**Screening crystals that contain phosphorus for a target maximum zone-centre phonon frequency without LO shift**

The maximum zone-centre phonon frequency without LO shift is to be calculated, candidate by candidate, for 11 crystals that contain phosphorus until one matches 347.38 cm⁻¹ within 20.00 cm⁻¹. All runs use GFN1-xTB in tblite.

Below, each candidate is given with its volume per atom from prior calculations.

```json
[
  {"candidate": "AlP (rock salt)", "volume per atom (Å³)": 17.4},
  {"candidate": "Al4BiP3 (Amm2)", "volume per atom (Å³)": 24.9},
  {"candidate": "InB3P4 (P-43m)", "volume per atom (Å³)": 15.6},
  {"candidate": "Al4Ga2As5P (P3m1)", "volume per atom (Å³)": 22.3},
  {"candidate": "B5SbAsP3 (R3m)", "volume per atom (Å³)": 13.1},
  {"candidate": "InP (Pa-3)", "volume per atom (Å³)": 23.9},
  {"candidate": "GaB3PN3 (Pmm2)", "volume per atom (Å³)": 12.0},
  {"candidate": "InB3P4 (R3m)", "volume per atom (Å³)": 15.4},
  {"candidate": "Al5As2P3 (C2)", "volume per atom (Å³)": 21.4},
  {"candidate": "Al2Ga4As5P (Cm)", "volume per atom (Å³)": 23.0},
  {"candidate": "B3AsP2 (I-4m2)", "volume per atom (Å³)": 12.3}
]
```

Earlier results for crystals that contain phosphorus show that a larger volume per atom mostly goes with a lower maximum zone-centre phonon frequency without LO shift, which guides the choice of candidates.

First, GaB3PN3 is calculated, yielding 1229.67 cm⁻¹. Too high: the next candidate needs a larger volume per atom. InP, at 23.9 Å³, yields 338.26 cm⁻¹. The search concludes with this crystal, which matches the target.